# Finding the biaxial strain in the (100) plane that gives Al4Ga2Sb3As3 (Cm) its wanted strain normal to the plane

The task: find the biaxial strain in the (100) plane that gives Al4Ga2Sb3As3 (Cm) a strain normal to the plane of 1.44 %, within 0.20 %. We use PET-OMAD-S in UPET. Only the settings -1.5, -0.75, +0.75 and +1.5 % are available for a run, and the search stays within them.

The search begins at +1.5 %, which gives -1.56 %.

The current result is too low. Since a crystal that is stretched in a plane usually gets thinner across it, the next run moves to -0.75 %, which gives 0.77 %.

The last two runs, joined by a straight line, point to about -1.40 %. At -1.5 %, the nearest available setting, we find 1.52 %.

The search ends here, since the result matches 1.44 % within the tolerance.